The aim is to find the biaxial strain in the (001) plane at which Al4CoRh2Ru (P4mm) has a density of 7.751 g/cm³, within 0.010 g/cm³. The runs were made with PBEsol in GPAW. For this question the available settings are -2.25, -1.5, -0.75 and 0 %. No other values can be computed.

The first run, at 0 %, gives 7.683 g/cm³. Here the value is too low, and stretching a crystal usually lowers its density. This points to -1.5 % as the next setting, which yields 7.826 g/cm³. A linear estimate from the last two results places the target near -0.71 %, so the next run is at -0.75 %, the closest setting. It gives 7.755 g/cm³. This meets the target of 7.751 g/cm³ within the tolerance, and no further runs are needed.